Among 11 crystals that contain lanthanum, we looked for a band gap of 5.21 eV to within 0.20 eV, calculating one candidate at a time with HSE06 in the unnamed plane-wave code.

Values of volume per atom for all candidates were available from earlier calculations:

| candidate | structure | volume per atom (Å³) |
|---|---|---|
| La2ScInO6 | P2_1/c | 13.6 |
| ThLaPt4Si4 | Cmmm | 18.0 |
| La2O3 | P-3m1 | 16.3 |
| LaS | rock salt | 25.1 |
| LaN | P6_3/mmc | 21.3 |
| La2ScGaO6 | C2/m | 12.5 |
| La2CuO4 | I4/mmm | 14.3 |
| Ba2LaRuO6 | R-3 | 15.5 |
| La2ScInO6 | C2/m | 13.6 |
| La2ScAlO6 | C2/m | 12.0 |
| LaWO4 | Cmmm | 14.3 |

Among crystals that contain lanthanum, a larger volume per atom had mostly gone with a smaller band gap in earlier results, and we chose candidates accordingly.

The search began with La2ScGaO6. Its band gap was 5.58 eV.

The value was above the target. We moved to a larger volume per atom and took La2ScInO6 (P2_1/c) (13.6 Å³), which gave 5.24 eV.

This crystal met 5.21 eV, which ended the search after two runs.